Here we search for the biaxial strain in the (0001) plane at which the Fermi velocity of ZrHf (WC type) equals 3.01 ×10⁵ m/s to within 0.01 ×10⁵ m/s, using PBEsol in the unnamed plane-wave code. Calculations are only available at the following settings: -3, -1.5, 0, +1.5 and +3 %.

The first run, at -3 %, gives 2.98 ×10⁵ m/s. A first run at the outermost setting gave a value that was too low. The only way to go from there is toward the other end, so we tried -1.5 % next and got 3.00 ×10⁵ m/s. This meets the target of 3.01 ×10⁵ m/s within the tolerance, so no further runs are needed.